This entry records a search over pressure for CrF6 (R-3). The target is a minimum direct gap of 1.812 eV, within 0.006 eV, and each run is an LDA calculation in GPAW. Before these calculations I relaxed the structures with r2SCAN+rVV10. The available runs cover 0, 2, 4 and 6 GPa and nothing in between.

At 0 GPa the result is 1.829 eV. My first run used a setting at one end of the available range, and the value came out too high. That left only the settings on one side. I ran 4 GPa next, and it gave 1.750 eV. The target lies between the results at 0 GPa and 4 GPa, so I run 2 GPa, between them. It gives 1.815 eV. That is close enough, so no further runs were needed. By interpolation between runs, the value would be exactly 1.812 eV at about 2.09 GPa.